Which of the crystals that contain indium has the wanted minimum direct gap

Goal: among 13 crystals that contain indium, find one whose minimum direct gap is 2.87 eV within 0.10 eV. Calculations use WC in SIESTA 5.4.2, one crystal at a time. Earlier calculations give the formation energy of each candidate. They are listed below.

```
candidate          formation energy (eV/atom)
GaIn2N3 (Immm)                          -0.05
Sc2AlInN4 (P3m1)                        -1.42
InTlS2 (I4/mcm)                         -0.56
In2O3 (R-3c)                            -1.61
Sc4In3N7 (R3m)                          -1.32
Ga5InAs3P3 (P3m1)                       -0.29
Al4In2As3P3 (Cm)                        -0.41
Sc5In2N7 (R-3m)                         -1.65
ScAlGaInO6 (R3)                         -2.56
AlIn3P4 (P-43m)                         -0.29
Zn2Al3InO8 (R-3m)                       -2.51
YInN2 (R3m)                             -0.94
ScIn5N6 (P31m)                          -0.44
```

Among crystals that contain indium, formation energy and minimum direct gap mostly move in opposite directions: a higher formation energy tends to mean a smaller minimum direct gap. This guides our choice.

1. The first candidate is In2O3. Its minimum direct gap comes out as 0.98 eV.
2. That falls short. A lower formation energy should help, so we take ScAlGaInO6 with -2.56 eV/atom. It yields 2.89 eV.

That matches 2.87 eV. The search ends after two runs.